We look for the biaxial strain in the (001) plane that brings the mean nearest-neighbour distance of TaCo6W (P4/mmm) to 2.4992 Å (tolerance 0.0010 Å), using PBEsol in SIESTA. Runs are possible only at -0.8, 0, +0.8 and +1.6 %.

At +1.6 %, the first result is 2.5089 Å. The current result is too high. It is known that stretching a crystal usually moves its atoms apart. This points to 0 %, which gives 2.5015 Å.

By a straight line through the two latest runs, the target falls at about -0.50 %. The closest setting, -0.8 %, yields 2.4965 Å. No setting reaches 2.4992 Å within the tolerance. -0.8 % and 0 % are neighbours, and their results bracket the target, but neither lies within the tolerance. The closest is 0 %, with 2.5015 Å. A straight line between the two results reaches 2.4992 Å at about -0.37 %.